Among 11 crystals of three elements, is there one whose band gap comes to 2.62 eV, within 0.10 eV? The band gap of each candidate is worked out in turn, using LDA in GPAW. The crystal structures had already been relaxed with PBE before these calculations were made.

The candidates and their known values of mean atomic mass are these:

```
candidate  structure  mean atomic mass (u)
Ti3NiSi4      Pmc2_1                 39.33
Ga2CoAg         Amm2                 76.56
ScAlO3        I4/mcm                 23.99
Cs2TaCl6       Fm-3m                 73.27
CuInS2         I-42d                 60.62
Mg3Zn5O8        Imm2                 32.99
GaOs2P          P2_1                120.29
Sn2Bi2O7       Fd-3m                 69.76
VGaC2           P3m1                 36.17
Mg2ZnO3        P-3m1                 27.00
ZnWO3           R-3c                 59.44
```

The choice is guided by what earlier results show for crystals of three elements: those with a higher mean atomic mass mostly have a smaller band gap.

First up is ZnWO3: its band gap comes out at 0.00 eV. That is too low, so the next candidate should have a lower mean atomic mass: ScAlO3, with 23.99 u. It gives 2.67 eV. That settles it: this is the crystal that meets the target of 2.62 eV.